Tuning Ti (hcp) to a chosen density by varying the biaxial strain in the (10-10) plane

Using the unnamed code with HSE06, we search for the biaxial strain in the (10-10) plane at which Ti (hcp) has a density of 4.759 g/cm³, to within 0.010 g/cm³. Runs can be done at -2.4, -1.2, 0, +1.2 and +2.4 %, but not at any setting in between or beyond.

Our starting point is 0 %, which gives 4.625 g/cm³. The current result is too low. Given that stretching a crystal usually lowers its density, the setting -1.2 % is the sensible next step, and it yields 4.686 g/cm³. Drawing a straight line through the last two points puts the target near -2.6 %, so we run at -2.4 %, the closest setting available, and get 4.756 g/cm³. That is close enough to the target of 4.759 g/cm³, so the search ends after three runs.